Looking among 10 crystals that contain tellurium for a Debye temperature of 234 K within 4 K. Debye temperature is calculated for one candidate at a time, with LDA in GPAW. Candidates and their known mean atomic mass:

| candidate | mean atomic mass (u) |
|---|---|
| ZnTe (zinc blende) | 96.49 |
| CaAgTeF (P4/nmm) | 73.64 |
| LiYTe2 (R-3m) | 87.76 |
| Cd2TeSe (P3m1) | 107.85 |
| LiIn2AgTe4 (I-4) | 106.86 |
| HgTe (zinc blende) | 164.09 |
| CuBTe2 (I-42d) | 82.39 |
| Tl2TeCl6 (Fm-3m) | 83.23 |
| MgTe (wurtzite) | 75.95 |
| Cd3HgTe2Se2 (Pmm2) | 118.87 |

In earlier results for crystals that contain tellurium, the Debye temperature is mostly lower when the mean atomic mass is higher. This is used to pick candidates.

Beginning with Cd3HgTe2Se2, the result is 162 K.

That is too low, so the next candidate has a lower mean atomic mass: LiYTe2, with 87.76 u. It gives 230 K.

It is within tolerance, so this is the crystal sought.